Target effective electron mass for TiGe2O6 (C2): a scan over biaxial strain in the (010) plane

We seek the biaxial strain in the (010) plane for which the effective electron mass of TiGe2O6 (C2) equals 1.440 mₑ within 0.020 mₑ. The calculations are done with PBE using VASP. Calculations could be carried out at -3, -2, -1 and 0 % and at no other settings.

Run one is at 0 %, with a result of 1.604 mₑ. Since the first setting lies at one end of the range, a result that is too high leaves only one side open. The search moves to -2 %. This run gives 1.330 mₑ. A straight line through the last two runs reaches the target at about -1.2 %. The nearest available setting is -1 %. It gives 1.454 mₑ. The result is within the tolerance. No further runs are needed.